**Finding a crystal with a target band gap among crystals that contain bismuth**

Among 11 crystals that contain bismuth, I look for a band gap of 2.4 eV within 0.1 eV. Each candidate is calculated in turn with r2SCAN in the unnamed plane-wave code.

Earlier calculations give the mean nearest-neighbour distance for each candidate, as summarised below.

```
candidate     structure  mean nearest-neighbour distance (Å)
Pb2BiSb3S6O6         P1                                2.222
Eu2MnCrBi4         Imm2                                3.081
Bi4I3BrO4            Pm                                2.481
GaBiO3             Pcca                                1.917
NaBiO3             R-3c                                2.137
B3BiO6               C2                                1.446
Ga2BiSb             R3m                                2.682
La2BiSb          P4/mmm                                3.306
Al2In2BiAs3          Pm                                2.536
AgBiF4             Cmmm                                2.285
Ga4BiSbAs2         Pmm2                                2.545
```

Among crystals that contain bismuth, a larger mean nearest-neighbour distance has mostly gone with a smaller band gap in earlier results, and I rely on this to choose among the candidates.

For the first candidate, AgBiF4, the calculation gives 1.9 eV. The result falls short of the target. I therefore choose NaBiO3, whose mean nearest-neighbour distance is smaller at 2.137 Å, and obtain 0.7 eV. With NaBiO3, the value moved away from the target. Evidently the mean nearest-neighbour distance is not the only factor at play. With the result below the target, I move to B3BiO6, whose mean nearest-neighbour distance of 1.446 Å is smaller. The calculation gives 4.4 eV. Following a straight line through the last two results, the target should lie near a mean nearest-neighbour distance of 1.820 Å. The closest remaining candidate, GaBiO3 at 1.917 Å, gives 2.4 eV. The calculation for GaBiO3 gives 2.4 eV and thus meets the target. In total, I needed four runs.